# Finding the pressure that gives LaTaSi2O8 (I-4m2) the wanted density

We look for the pressure that gives LaTaSi2O8 (I-4m2) a density of 5.865 g/cm³, within 0.010 g/cm³. Each run is a PBE calculation in CP2K 2026.2. Pick the setting from this list: 0, 2.5, 5 and 7.5 GPa. Other values cannot be run.

We start at 0 GPa. The result is 5.778 g/cm³. With 2.5 GPa we get 5.859 g/cm³. We chose this setting because the last value was too low and pressure raises the density. The result is within the tolerance. The search is done.